Biaxial strain in the (001) plane as a route to a target density in Li3AsO4 (Pnma)

This search looks for the biaxial strain in the (001) plane at which the density of Li3AsO4 (Pnma) equals 3.094 g/cm³, to within 0.005 g/cm³. All runs are done with SevenNet-0+D3(BJ) in SevenNet. The search is limited to the settings -1.5, -0.75, 0, +0.75 and +1.5 %, since runs are possible there and nowhere else.

At 0 %, the first value is 3.072 g/cm³.

So far the result is too low. It is known that stretching a crystal usually lowers its density. This points to -1.5 % as the next setting, which gives 3.118 g/cm³.

A linear estimate from the last two runs points to about -0.72 %. The closest setting on offer is -0.75 %. It gives 3.095 g/cm³.

That lies within the tolerance around the target of 3.094 g/cm³. The search stops here.

All runs are collected here in the order they were carried out.

```
strain (%),density (g/cm³)
0,3.072
-1.5,3.118
-0.75,3.095
```